Using PET-MAD-S 1.6+D3(BJ) in UPET 0.3.1, I looked for the share of Br replaced by Cl that brings the mean nearest-neighbour distance of CsPbBr3 (cubic perovskite) to 3.147 Å, to within 0.007 Å. Keep in mind that we can run it at 0, 16.7, 66.7, 83.3 and 100 %, and at no other setting.

Starting at 100 %, the result was 3.055 Å. The first run was at one end of the available settings, and its result came out too low. That leaves only the settings on one side, so the next run used 66.7 %, which gives 3.081 Å. That is an improvement, but not yet enough, so the next setting was 16.7 %, further in the same direction. It gave 3.146 Å. This result is close enough to 3.147 Å, so no further runs are needed. The search took three runs in total.